In this example we have 12 crystals that contain titanium and want to find one whose longitudinal speed of sound is 4.9 km/s, within 0.2 km/s. The longitudinal speed of sound is calculated for one candidate at a time, using SevenNet-l3i5 in SevenNet. Before we start, it helps to look at what earlier calculations tell us. The following table gives the mean nearest-neighbour distance for each candidate.

| candidate | mean nearest-neighbour distance (Å) |
|---|---|
| TiAlPtW (P4mm) | 2.6879 |
| TiTaWC3 (Imm2) | 2.1852 |
| ZrTi2VN4 (C2/m) | 2.0776 |
| LaTiBiO6 (P312) | 2.0628 |
| Ti3VO8 (C2/m) | 1.9543 |
| HfTiCl6 (Fm-3m) | 2.4585 |
| TiV3O8 (C2/m) | 1.9332 |
| HfTiTa4Nb2C8 (P-1) | 2.2188 |
| TiCo6Mo (P-6m2) | 2.4912 |
| TiNbN2 (Pmm2) | 2.1913 |
| Zr2HfTiN4 (Pmm2) | 2.2538 |
| TiTaN2 (P3m1) | 1.9744 |

Earlier work on crystals that contain titanium shows a trend that helps here, since a larger mean nearest-neighbour distance tends to come with a lower longitudinal speed of sound. Following this trend, we can pick the next candidate more sensibly. For ZrTi2VN4, the first candidate, the result is 8.5 km/s. To bring the value down toward the target, we pick a crystal with a larger mean nearest-neighbour distance, namely TiAlPtW with 2.6879 Å. It yields 4.8 km/s. That is close enough to 4.9 km/s, which makes this crystal the one we wanted. We needed two runs to find it.